Screening films that contain sodium for a target electron affinity

The search covers 14 films that contain sodium and looks for an electron affinity of 2.90 eV, allowing 0.07 eV. Candidates are calculated singly with PBE, using VASP.

Earlier calculations already provide the band gap for every candidate, and these values are collected in the following table.

\begin{tabular}{lrrr}
\hline
candidate & crystal structure & film & band gap (eV) \\
\hline
Cs3RbNa2Au6Se6(010) & – & 11 Å, Na at the surface & 1.4 \\
NaBiS2(11-20) & R-3m & 8.1 Å & 1.9 \\
Na2LaLuS4(010) & C2/m & 10.1 Å & 2.1 \\
Na3P(0001) & P6\_3/mmc & 17.7 Å & 0.4 \\
KNaCl2(11-20) & R-3m & 4.3 Å & 4.6 \\
NaGdO2(001) & I4\_1/amd & 5.3 Å & 2.4 \\
Na5I2Cl3(100) & C2/m & 6.1 Å & 3.1 \\
Na2BrCl(11-20) & R-3m & 10.4 Å & 3.8 \\
NaBiO2(001) & C2/c & 7.2 Å & 1.4 \\
NaCl(110) & rock salt & 8.0 Å & 4.3 \\
Na4SnS4(001) & P-42\_1c & 14.0 Å & 2.0 \\
NaBr(001) & rock salt & 15.1 Å & 4.2 \\
CsNaAu2(110) & P4/mmm & 5.6 Å & 0.4 \\
NaS(10-10) & P-62m & 11.1 Å & 0.3 \\
\hline
\end{tabular}

In earlier results for films that contain sodium, crystals whose band gap is larger mostly have an electron affinity that is smaller, which serves as a guide for the selection. The first calculation, for NaBr(001), yields 2.24 eV. With the last result too low, NaGdO2(001) is chosen next for its smaller band gap of 2.4 eV. Its calculation gives 1.62 eV. For NaGdO2(001) the value moved away from the target, which the rule of thumb did not predict. The band gap therefore does not decide the outcome alone, and the search continues. Since the result lies below the target, a crystal with a smaller band gap is taken next: NaS(10-10), at 0.3 eV, which gives 3.44 eV. With the last result too high, Cs3RbNa2Au6Se6(010) is chosen next for its larger band gap of 1.4 eV. Its calculation gives 2.83 eV. With this value the crystal meets the requirement, and no further candidates need to be calculated.